Screening crystals that contain thorium by density of states near the Fermi level

Our target is a density of states near the Fermi level of 0.701 states/eV per atom, within 0.020 states/eV per atom, among 10 crystals that contain thorium. The density of states near the Fermi level is calculated one crystal at a time with r2SCAN in VASP.

For reference, these are the mean nearest-neighbour distances of the candidates from earlier calculations.

| candidate | mean nearest-neighbour distance (Å) |
|---|---|
| ThSb (rock salt) | 3.188 |
| ThPb (I4_1/amd) | 3.312 |
| ThP (CsCl type) | 3.081 |
| ThC (rock salt) | 2.682 |
| ThPd2Ge2 (I4/mmm) | 2.654 |
| ThCoPb (P-62m) | 2.882 |
| ThGaRh (P-62m) | 2.795 |
| ThGe2 (I4_1/amd) | 2.733 |
| ThLuAl6 (P-6m2) | 2.823 |
| ThRu2Ge2 (I4/mmm) | 2.612 |

Among crystals that contain thorium, a larger mean nearest-neighbour distance mostly goes with a higher density of states near the Fermi level, according to earlier results. That helps us pick the next candidate.

The first candidate is ThRu2Ge2, and its density of states near the Fermi level comes out as 0.437 states/eV per atom. Since the result is below the target, we pick ThCoPb, with a larger mean nearest-neighbour distance of 2.882 Å. Result: 0.315 states/eV per atom. This goes against the rule of thumb: ThCoPb takes us further from the target. The mean nearest-neighbour distance is only part of the story, so we keep looking. Since the result is below the target, we pick ThPb, with a larger mean nearest-neighbour distance of 3.312 Å. Result: 0.889 states/eV per atom. A linear estimate from the last two results points to a mean nearest-neighbour distance of roughly 3.171 Å. The closest remaining candidate is ThSb, at 3.188 Å, which gives 0.703 states/eV per atom. Close enough to 0.701 states/eV per atom. This crystal is the one we were after.